Goal of this search: a mean nearest-neighbour distance of 2.0355 Å for B4SbP3 (P-43m), with a tolerance of 0.0009 Å. The setting varied is biaxial strain in the (110) plane. Calculations use PBE in VASP 6.6.1. Only a limited set of settings is available. It consists of 0, +1, +2 and +3 %.

At +3 %, the first run gives 2.0473 Å. Our value is too high. Because stretching a crystal usually moves its atoms apart, the search moves toward +2 %. That run gives 2.0416 Å. A straight line through the last two runs reaches the target near +0.9 %. The closest available setting is +1 %. It gives 2.0357 Å. Close enough. The target of 2.0355 Å is reached, and the search ends after three runs.

Here are the runs, in the order in which they were carried out.

| strain (%) | mean nearest-neighbour distance (Å) |
|---|---|
| 3 | 2.0473 |
| 2 | 2.0416 |
| 1 | 2.0357 |